Candidates are calculated one after another until one has an elastic constant C13 of 24.4 GPa, within 1.0 GPa. The pool holds 9 crystals of space group R3m. The method is PET-OMAD-S in UPET 0.3.1. Earlier calculations give the formation energy of each candidate. The table lists these values.

```
candidate    formation energy (eV/atom)
Na4HgRh2Si                         0.09
GePbTeSe                          −0.29
Al5As2P2N                         −0.47
In2CS                              0.26
Ge4SnTe2Se3                       −0.21
Zr3Ta2Nb2N7                       −1.50
GaIn3Sb4                          −0.07
InB3P4                            −0.16
MgPbTeSe                          −0.71
```

This search draws on earlier results for crystals of space group R3m. In those, the elastic constant C13 was mostly lower when the formation energy was higher. The next candidate is chosen accordingly.

The search starts with InB3P4. The result is 32.5 GPa. The value is too high. The search moves to a higher formation energy. For GaIn3Sb4, with −0.07 eV/atom, the result is 24.5 GPa. The crystal matches the target within the tolerance. No further candidates are needed.